GeSn5C4 (R3m): adjusting biaxial strain in the (0001) plane to reach a given density

Target: a density of 6.47 g/cm³ for GeSn5C4 (R3m), to within 0.01 g/cm³, by varying the biaxial strain in the (0001) plane. Calculations were done with rev-vdW-DF2 in VASP. The settings open to us are limited to -1.5, -0.75, 0, +0.75 and +1.5 %.

The run at -0.75 % comes out at 6.50 g/cm³. So far the result is too high, and stretching a crystal usually lowers its density. That points to 0 %, which gives 6.45 g/cm³. 6.47 g/cm³ falls between the results for -0.75 % and 0 %, two adjacent settings, but neither result is within the tolerance, so no setting qualifies. The best is 0 %, with 6.45 g/cm³. A straight line between them meets the target at roughly -0.30 %.